The question is which of 10 crystals that contain nitrogen has an effective hole mass of 0.41 mₑ, within 0.02 mₑ. I calculated the effective hole mass for one candidate at a time, with PBE in Elk.

Each candidate's band gap is known from earlier calculations, as follows:

| candidate | structure | band gap (eV) |
|---|---|---|
| CaZn2N2 | P-3m1 | 0.628 |
| ScInPN | P3m1 | 0.796 |
| SrZn2N2 | P-3m1 | 0.446 |
| ScInN2 | R-3m | 1.870 |
| BN | wurtzite | 5.222 |
| ScAlN2 | P4/mmm | 0.749 |
| AlN | wurtzite | 4.056 |
| ScAlN2 | R-3m | 0.790 |
| ScGaN2 | R-3m | 1.469 |
| GaN | wurtzite | 1.724 |

I went by a trend seen in earlier results for crystals that contain nitrogen. Those with a larger band gap mostly have a larger effective hole mass.

The search began with GaN. That gives 0.38 mₑ. The value is too low. Next came ScInN2, with a larger band gap of 1.870 eV. That gives 0.42 mₑ. So this is the crystal that meets 0.41 mₑ.